## Biaxial strain in the (001) plane required for a target density in Mo4TeSe7 (Pm)

Sought: the biaxial strain in the (001) plane that gives Mo4TeSe7 (Pm) a density of 6.932 g/cm³ ± 0.020 g/cm³. Method: PBE+D3(BJ). Program: VASP. Calculations are available only at 0, +1.5, +3 and +4.5 %.

At 0 %, the calculation yields 7.251 g/cm³. The result is too high. The next setting, +3 %, was taken on the side indicated by the fact that stretching a crystal usually lowers its density. It gave 6.921 g/cm³. This meets the target within the tolerance. No further runs were made.